The aim was to find the pressure at which the volume per atom of NaBr2F (P4/mmm) reached 20.8 Å³, within 0.1 Å³. Calculations with LDA in GPAW were used to answer this. The set of settings at which runs could be made was restricted to 0, 0.5, 1 and 1.5 GPa.

At 1 GPa, the first run gave 21.1 Å³. At this point the result was too high. It is known that pressure lowers the volume per atom. The search therefore moved to 1.5 GPa, which gave 20.8 Å³. This met the target: at 1.5 GPa the value was 20.8 Å³, after two runs in total.